Search over biaxial strain in its plane for ZrHfSe2S2 (single layer): the film height should come to 3.288 Å within 0.005 Å. Calculations: PBE, Quantum ESPRESSO. Runs are limited to -1.5, -0.75, 0, +0.75 and +1.5 %.

First run at -0.75 %: 3.263 Å. The value is below the target, and the direction is not yet known. Second run at 0 % gives 3.240 Å.

Drawing a straight line through the last two results gives about -1.57 %. -1.5 % is the nearest setting and yields 3.287 Å. That lies close enough to the target of 3.288 Å, and the search stops here after three runs.

The full set of runs follows, in order of execution.

```
strain (%)  height (Å)
-0.75            3.263
0                3.240
-1.5             3.287
```